Searching among elemental crystals for a prescribed bulk modulus

The question is which of 12 elemental crystals has a bulk modulus of 117.41 GPa, to within 10.00 GPa. The bulk modulus is calculated for one candidate at a time with the unnamed plane-wave code at the r2SCAN level. Previous calculations provide the mean nearest-neighbour distance for all of the candidates. These values are given below.

| candidate | structure | mean nearest-neighbour distance (Å) |
|---|---|---|
| Be | hcp | 2.21 |
| Ba | bcc | 4.39 |
| Sc | P6/mmm | 3.06 |
| Li | fcc | 3.10 |
| Tc | fcc | 2.72 |
| Si | Cmcm | 2.34 |
| Zr | fcc | 3.21 |
| Se | Pm-3m | 2.82 |
| V | bcc | 2.58 |
| Ti | fcc | 2.91 |
| Re | fcc | 2.75 |
| Cd | P6_3/mmc | 3.00 |

In earlier results for elemental crystals, the mean nearest-neighbour distances and bulk moduli have mostly moved in opposite directions, a larger mean nearest-neighbour distance usually meaning a lower bulk modulus. The selection follows this pattern.

1. For Sc, the first crystal calculated, the bulk modulus is 55.20 GPa.
2. This is too low, so a crystal with a smaller mean nearest-neighbour distance is taken next: Re, whose mean nearest-neighbour distance is 2.75 Å. It gives 386.35 GPa.
3. On a linear estimate from the last two results, the target corresponds to a mean nearest-neighbour distance of roughly 3.00 Å. The closest remaining candidate is Cd, at 3.00 Å, which yields 49.59 GPa.
4. Joining the last two results by a straight line suggests a mean nearest-neighbour distance near 2.95 Å. Among those left, Ti (2.91 Å) is the nearest and gives 111.75 GPa.

Ti meets the target with 111.75 GPa, after four runs.